The aim was to find the thickness of a film with (100) faces at which the electron affinity of SiO2 (rutile) reached 3.69 eV, within 0.01 eV. This was done with LAK calculations in VASP 6.6.1. The structures used here had previously been relaxed with PBEsol. Only the settings 6.3, 10.5, 14.7 and 18.9 Å were available for the runs.

The search began at 14.7 Å, which gave 3.47 eV. Too low a value had been obtained, and with only one run the direction was unclear. At 10.5 Å, the second run gave 3.52 eV. That step moved towards the target without reaching it, and a run further on, at 6.3 Å, gave 3.69 eV. This met the target within the tolerance, which concluded the search.

The complete sequence of runs is summarised in the table that follows.

```
thickness (Å)	electron affinity (eV)
14.7	3.47
10.5	3.52
6.3	3.69
```